The target is a maximum atomic spin moment of 4.2 μB ± 0.2 μB. Among 10 films with (111) faces that contain platinum, candidates are calculated one by one using r2SCAN (unnamed code).

From earlier calculations, the candidates have the following mean nearest-neighbour distances:

```
candidate,crystal structure,film,mean nearest-neighbour distance (Å)
Zn2Co3Pt15(111),–,"11 Å, Zn at the surface",2.689
MnPt3(111),Cu3Au type,9.1 Å,2.728
GdScPt6(111),–,"9 Å, Sc at the surface",2.813
CoPt3(111),Cu3Au type,4.4 Å,2.641
GdZrPt6(111),–,"9 Å, Zr at the surface",2.798
Ti2Co3Pt15(111),–,"11 Å, Ti at the surface",2.684
Fe2Co3Pt15(111),–,"11 Å, Fe at the surface",2.686
VPt3(111),Cu3Au type,11.3 Å,2.676
GdPt3(111),Cu3Au type,9.4 Å,2.855
LaGdPt6(111),–,"9 Å, La at the surface",2.845
```

Previous results for films with (111) faces that contain platinum establish a tendency for the maximum atomic spin moment to be larger where the mean nearest-neighbour distance is larger. The search makes use of this.

Starting with VPt3(111), the maximum atomic spin moment is 1.9 μB.

The value falls short of the target. MnPt3(111), whose mean nearest-neighbour distance is larger at 2.728 Å, is calculated next. It gives 4.2 μB.

With this result, the crystal matching the target of 4.2 μB is found.